LDA calculations in FLEUR, one candidate at a time, are used to find which of 13 crystals of space group P3m1 reaches a net spin moment per atom of 0.64 μB within 0.05 μB. Before these calculations, each structure was relaxed with PBE.

Each candidate's density of states near the Fermi level, taken from earlier calculations, is listed in the table.

| candidate | DOS within 0.2 eV of the Fermi level (states/eV per atom) |
|---|---|
| MnGeN2 | 0.5 |
| Co2AgIr | 0.9 |
| Co2AgRh | 0.9 |
| NaCoCuS2 | 0.8 |
| CoNiPd | 1.3 |
| Co2NiRh | 1.3 |
| Co2NiIr | 1.4 |
| CoCuPd | 1.1 |
| NbCrW3N5 | 0.6 |
| Co2AgRu | 1.0 |
| NaNiCuS2 | 1.0 |
| CoPdGe | 0.9 |
| FeCo2Ni | 1.0 |

For crystals of space group P3m1, earlier results link a higher density of states near the Fermi level mostly to a larger net spin moment per atom. This guides the selection. CoNiPd is tried first, with a net spin moment per atom of 0.91 μB. The value is too high. CoCuPd, with a lower density of states near the Fermi level (1.1 states/eV per atom), gives 0.64 μB. The search stops here: this is the crystal sought.